### Tuning the maximum zone-centre phonon frequency without LO shift of Ge (diamond) by varying the biaxial strain in the (111) plane

The task is to find the biaxial strain in the (111) plane at which Ge (diamond) has a maximum zone-centre phonon frequency without LO shift of 289 cm⁻¹, within 1 cm⁻¹. For this, calculations are made with PET-OMat-S in UPET. The choice of settings is limited, since a run can be set up only at -2, -1, 0, +1 and +2 %.

At 0 %, the first run gives 277 cm⁻¹. This value is too low. From a single run it cannot be told in which direction to go, so a second run is made at -1 %. It gives 283 cm⁻¹.

By a linear estimate through the last two points, about -2.0 % would be needed. The run is therefore made at -2 %, the nearest available setting, and gives 289 cm⁻¹. The difference from the target, 289 cm⁻¹, is now within the tolerance, so the search can be ended.